# A target mean nearest-neighbour distance among crystals of space group P3m1

We search 12 crystals of space group P3m1 for one with a mean nearest-neighbour distance of 2.4464 Å, within 0.0400 Å. One candidate at a time is calculated with rev-vdW-DF2 in VASP 6.6.1.

The mean atomic mass is known for all candidates and is given below.

| candidate | mean atomic mass (u) |
|---|---|
| GaB3P2N2 | 24.0 |
| AlGaIn2Te4 | 104.6 |
| NbRe3Se3S5 | 87.4 |
| ScGa3B2N6 | 30.0 |
| GaIn3Te2S2 | 91.7 |
| WSiC2 | 59.0 |
| AlH2N | 10.8 |
| Ga2B4P3N3 | 26.5 |
| Ta2MoSe4S2 | 93.1 |
| Pt5Se3S7 | 95.8 |
| V2Te3Se | 93.9 |
| GeAs2CS5 | 43.9 |

The choice is guided by earlier results for crystals of space group P3m1. In these, the crystals with a higher mean atomic mass mostly also have a larger mean nearest-neighbour distance.

Starting with ScGa3B2N6, we obtain 1.8237 Å.

The value is short of the target, so a crystal with a higher mean atomic mass comes next. For GaIn3Te2S2, with 91.7 u, the result is 2.6553 Å.

Linear estimate from the last two results: mean atomic mass about 76.2 u. The nearest remaining candidate, NbRe3Se3S5 at 87.4 u, gives 2.4601 Å.

The result for NbRe3Se3S5, 2.4601 Å, meets the target. In total, three runs were made.